# Using the pressure to bring the volume per atom of TiVMoN3 (P3m1) to a wanted value

Problem: at which pressure does the volume per atom of TiVMoN3 (P3m1) reach 9.426 Å³, within 0.009 Å³? We answer this with PET-OMat-S calculations in UPET 0.3.1. Calculations are available only at the following settings: 0, 2, 4 and 6 GPa.

A first calculation at 0 GPa returns 9.488 Å³.

Recall that pressure lowers the volume per atom. The value so far being too high, the next run takes 2 GPa, and the result is 9.423 Å³.

This is within the tolerance, so the search ends.